Calculations with PBEsol, run in VASP 6.6.1, are used to locate the share of Sn replaced by Hf at which the lattice parameter c of SiGeSn2O8 (Immm) comes to 6.4887 Å, with a tolerance of 0.0030 Å. Calculations are available at 0, 25, 50, 75 and 100 % and at no other settings.

The first run, at 50 %, gives 6.5167 Å. With only one value, and that one above the target, the direction of the next step is not yet known. A run at 100 % is therefore added, giving 6.5495 Å. A straight line through the last two runs reaches the target at about 7 %. The nearest available setting is 0 %, which gives 6.4908 Å. That is close enough to the target of 6.4887 Å, so no further run is needed.